Search over 9 crystals of three elements for a maximum zone-centre phonon frequency without LO shift of 478.15 cm⁻¹, within 20.00 cm⁻¹. Method: LDA. Program: VASP. One candidate per run.

The volume per atom of each candidate is known from earlier calculations. The table lists them.

```
candidate,volume per atom (Å³)
LiPd2Ge (Heusler),13.136
Sc3InN4 (Cmmm),11.269
NiAg5Sn2 (Pmm2),16.627
CsYTe2 (R-3m),36.618
CrWSi4 (Cmmm),12.462
ZnSnN2 (P2_1/c),13.698
Li3ClO (Pm-3m),10.855
MgZn2Se3 (P3m1),22.894
YInN2 (P4/mmm),13.254
```

For crystals of three elements, earlier results indicate that the maximum zone-centre phonon frequency without LO shift is mostly lower where the volume per atom is larger. The search uses this to decide which candidate to try.

1. The first candidate is MgZn2Se3. Its maximum zone-centre phonon frequency without LO shift is 318.05 cm⁻¹.
2. That is too low. So the next candidate has a smaller volume per atom: NiAg5Sn2, with 16.627 Å³. It gives 186.87 cm⁻¹.
3. NiAg5Sn2 goes against the rule of thumb. Its result is further from the target. The volume per atom alone does not decide. The search continues. A smaller volume per atom should bring the value up, so Li3ClO is chosen, with 10.855 Å³. Its result is 602.78 cm⁻¹.
4. A linear estimate from the last two results gives a volume per atom of about 12.585 Å³. The nearest candidate left is CrWSi4 (12.462 Å³). Result: 469.74 cm⁻¹.

That matches 478.15 cm⁻¹. Search done after four runs.